# Finding a target density of states near the Fermi level among crystals that contain vanadium

Which of 12 crystals that contain vanadium has a density of states near the Fermi level of 1.56 states/eV per atom, within 0.05 states/eV per atom? We calculate the density of states near the Fermi level with PBEsol in Quantum ESPRESSO 7.5, one candidate at a time. Earlier calculations give the mean nearest-neighbour distance of each candidate:

| candidate | mean nearest-neighbour distance (Å) |
|---|---|
| VInO3 (R3c) | 2.004 |
| VAl (Cmmm) | 2.627 |
| HfVO4 (I-4m2) | 1.946 |
| VFe (CsCl type) | 2.459 |
| Ti2VMoSi4 (Pmmm) | 2.509 |
| Nb7V (I4/mmm) | 2.790 |
| VMo2N3 (R32) | 2.111 |
| Nb3VN4 (R-3m) | 2.142 |
| VS2 (Pnnm) | 2.312 |
| V2Co (antifluorite) | 2.371 |
| V2CoSe4 (C2/m) | 2.393 |
| NbV (CsCl type) | 2.706 |

Among crystals that contain vanadium, a larger mean nearest-neighbour distance mostly goes with a higher density of states near the Fermi level, according to earlier results. This guides our next pick.

The first candidate is VAl. It gives 0.61 states/eV per atom. The value is too low. Next comes Nb7V, whose mean nearest-neighbour distance of 2.790 Å is larger, and it gives 1.54 states/eV per atom. The result lies within the tolerance of the target, which makes this the crystal we seek.